The aim was a mean nearest-neighbour distance of 3.1174 Å for Cs6CdNiO2 (P-6m2), within 0.0010 Å, by adjusting the biaxial strain in the (10-10) plane. All runs were PBE calculations in VASP 6.6.1. The calculations can only be run at -1.5, -1, -0.5 and 0 %.

I started at 0 %, which gave 3.1250 Å. Because stretching a crystal usually moves its atoms apart, a value that is too high tells you which side of the range to search. I therefore went to -1 % and got 3.1099 Å.

A straight line through the last two runs reaches the target at about -0.50 %. The nearest available setting is -0.5 %, which gave 3.1175 Å. That falls within the tolerance, so no further runs were needed.